### Matching a target volume per atom in Li4TeSeO8 (Amm2) by varying the biaxial strain in the (001) plane

For Li4TeSeO8 (Amm2), the aim is a volume per atom of 11.81 Å³ within 0.04 Å³. The biaxial strain in the (001) plane is varied, and each setting is calculated with MACE-MPA-0+D3(BJ) in MACE. Only the settings -3, -1.5, 0, +1.5 and +3 % were available for the runs.

At 0 %, the starting point, the result is 11.41 Å³. With the value too low, the choice of the next setting follows from the fact that stretching a crystal usually gives it more volume. Accordingly, +3 % is tried next, and it yields 11.81 Å³. This is within the tolerance of the target, so the search ends here.